From a pool of 12 crystals of two elements, one candidate at a time is calculated with r2SCAN in VASP 6.6.1, with the goal of finding a minimum direct gap of 4.489 eV to within 0.200 eV. Prior to these calculations, all structures were relaxed using PBE.

The table below lists the previously known mean atomic mass of each candidate.

| candidate | structure | mean atomic mass (u) |
|---|---|---|
| TiO2 | P2_1/c | 26.6 |
| InTe | I4/mcm | 121.2 |
| Si7Ge3 | Cm | 41.4 |
| FeP2 | Pnnm | 39.3 |
| RuP4 | P-1 | 45.0 |
| TiO2 | P3_221 | 26.6 |
| Si4Ge | Imma | 37.0 |
| MnTe | NiAs type | 91.3 |
| SiO2 | Fd-3m | 20.0 |
| FeTe2 | Pnnm | 103.7 |
| CaO | rock salt | 28.0 |
| MgO | P6_3/mmc | 20.2 |

For crystals of two elements, earlier data suggest that the minimum direct gap is mostly smaller where the mean atomic mass is higher, which is used to direct the search.

For the first candidate, RuP4, the calculated minimum direct gap is 1.516 eV.

As this falls short of the target, a crystal with a lower mean atomic mass is chosen next: SiO2, with 20.0 u, which gives 5.984 eV.

A linear estimate from the last two results suggests that the target corresponds to a mean atomic mass near 28.4 u. The nearest remaining candidate is CaO, with 28.0 u, which yields 4.569 eV.

This crystal therefore meets the criterion of 4.489 eV, and the search concludes after three runs.